Biaxial strain in the (0001) plane required for a given mean nearest-neighbour distance of Zn2SeS (P6_3mc)

This search looks for the biaxial strain in the (0001) plane that gives Zn2SeS (P6_3mc) a mean nearest-neighbour distance of 2.391 Å, allowing 0.001 Å. All runs are done in UPET with PET-OMat-S. Only the settings 0, +1, +2 and +3 % are accessible to the calculations.

Starting point: +1 %, with a result of 2.399 Å. With the result too high, the search turns to the side indicated by physics: stretching a crystal usually moves its atoms apart. Accordingly, 0 % is run next and returns 2.391 Å. With this result inside the tolerance of the target, the search is complete.